The task was to find, among 14 crystals of two elements, one whose density was 3.75 g/cm³ within 0.30 g/cm³. Candidates were calculated one at a time with PBEsol in VASP 6.6.1.

The known mean atomic mass of all candidates is given below.

```
candidate    structure  mean atomic mass (u)
BBi          NiAs type                   110
NaF        zinc blende                    21
RuSi         CsCl type                    65
CaSe         NiAs type                    60
MgI2          fluorite                    93
SiO            WC type                    22
WS2               Pnnm                    83
CdO2         CdI2 type                    48
LuSi2           P6/mmm                    77
W2N              P-3m1                   127
PdMo           WC type                   101
GaSe          P6_3/mmc                    74
Mo2C              Pbcn                    68
KCd3             Fm-3m                    94
```

We relied on a trend seen earlier for crystals of two elements, where those with a higher mean atomic mass mostly also had a higher density. The first candidate was GaSe, with a density of 4.95 g/cm³. To bring the value down, we picked CaSe, with a lower mean atomic mass of 60 u, and obtained 3.84 g/cm³. With this result the crystal was identified, and the search was complete.